Calculations with PBEsol, performed in VASP, are used to determine the biaxial strain in the (010) plane at which ScAlGaInN4 (Imma) attains a strain normal to the plane of 0.99 %, to within 0.09 %. The set of settings at which calculations were possible is limited to -1.6, -0.8, +0.8 and +1.6 %.

The starting point is +0.8 %, for which the calculation returns -0.42 %. The search has so far produced a value that is too low. As a crystal that is stretched in a plane usually gets thinner across it, the next run is made at -1.6 %, which returns 0.94 %. This lies within the tolerance around the target of 0.99 %, and the search ends after two runs.